You want to know which of 13 crystals of three elements comes to a mean nearest-neighbour distance of 2.54 Å, give or take 0.03 Å. I work through them one at a time with MACE-MPA-0+D3(BJ) in MACE. I start from the known mean atomic mass of the candidates, listed here.

\begin{tabular}{lrr}
\hline
candidate & structure & mean atomic mass (u) \\
\hline
ZrTiO4 & P2\_1/m & 33.85 \\
In3As2P & Cmc2\_1 & 87.55 \\
ZnSn3O4 & P4mm & 60.69 \\
Zr3Si3N8 & Pm & 33.57 \\
GeSeS & P3m1 & 61.22 \\
HfTiO4 & Pmmm & 48.39 \\
Ge2AsP & Cm & 62.79 \\
ScTaO4 & P2/c & 48.32 \\
MgZn2O3 & Imm2 & 33.84 \\
In8As5P3 & P2 & 86.63 \\
TiNiSn & half-Heusler & 75.09 \\
ScAl5N6 & R32 & 21.99 \\
B4AsN3 & P-6m2 & 20.02 \\
\hline
\end{tabular}

The choice follows a trend from earlier results for crystals of three elements: a higher mean atomic mass mostly comes with a larger mean nearest-neighbour distance.

The first candidate is B4AsN3, with a mean nearest-neighbour distance of 1.63 Å. Since the result lies below the target, I pick In8As5P3, whose mean atomic mass is higher at 86.63 u. It gives 2.59 Å. The value is too high. Next is TiNiSn, with a lower mean atomic mass of 75.09 u, and it gives 2.55 Å. It falls within the tolerance, so this crystal is the one, found after three runs.